Among 12 crystals of space group C2/m that contain antimony, the one with a density of 5.484 g/cm³, within 0.100 g/cm³, was sought. The density was calculated for one candidate at a time at the PBEsol level with VASP 6.6.1.

Values of the mean atomic mass, available for all candidates beforehand, are collected below.

```
candidate   mean atomic mass (u)
MnSb4                        108
LaCoSb3                      113
InSb                         118
BiSbS3                        85
AlGa2Sb3                      89
Tl2BiSbSe4                   132
TiRuSb2O6                     49
Sc5Al2Sb7                     81
MnSbS2Br                      64
Cs4NiPdSb4                   118
AgSbO2                        65
Bi2Sb                        180
```

Candidates were selected with the help of earlier results for crystals of space group C2/m that contain antimony, which show that a higher mean atomic mass mostly coincides with a higher density. The calculation for MnSb4, chosen as the first candidate, yielded 6.952 g/cm³. The result lay above the target. Accordingly, a candidate with a lower mean atomic mass was selected, namely MnSbS2Br (64 u), which gave 4.851 g/cm³. According to a linear estimate, the target corresponded to a mean atomic mass of about 77 u. The next candidate was Sc5Al2Sb7 (81 u), which gave 5.504 g/cm³. Since this result lies within the tolerance, the search was concluded with this crystal.